The question considered here is which biaxial strain in its plane brings the minimum direct gap of SnSe (single layer) to 0.79 eV, to within 0.02 eV. It is answered by calculations in CP2K 2026.2 with LDA. Runs were possible at 0, +1.2, +2.4 and +4.8 % only, and the discussion below is confined to these settings.

A first run is made at 0 %, yielding 0.67 eV.

With the initial run placed at the end of the range and its result lying below the target, every remaining candidate setting lies on a single side. Of these, +2.4 % is taken next, and it gives 0.88 eV.

The straight line defined by the last two results crosses the target at roughly +1.4 %. The run at +1.2 %, the nearest setting, gives 0.78 eV.

This lies within the tolerance, and the search therefore ends after three runs.